**Selection of a crystal by minimum direct gap from crystals that contain sulfur**

Among 8 crystals that contain sulfur, a crystal with a minimum direct gap of 1.204 eV, within 0.100 eV, was sought by calculating the minimum direct gap of one candidate after another with G0W0@PBE in VASP. The crystal structures used in these calculations had previously been relaxed with r2SCAN. For all candidates, the mean atomic mass is known beforehand, as shown below.

| candidate | structure | mean atomic mass (u) |
|---|---|---|
| CdZnS2 | P-4m2 | 60.48 |
| ZnS | wurtzite | 48.72 |
| Sn4Te2SeS | Pm | 105.13 |
| ScAgTeS | Pmm2 | 78.12 |
| BaS | rock salt | 84.70 |
| MgCdS2 | R-3m | 50.21 |
| KPH2SO3 | Cm | 19.02 |
| CoAsS | Pca2_1 | 55.30 |

Earlier results for crystals that contain sulfur show that those with a higher mean atomic mass mostly have a smaller minimum direct gap, and this trend guided the choice.

The search begins with ZnS, which gives 3.382 eV. Too high a value calls for a higher mean atomic mass, so ScAgTeS, with 78.12 u, follows and gives 1.113 eV. This crystal is therefore the one that was sought, and the search ended there.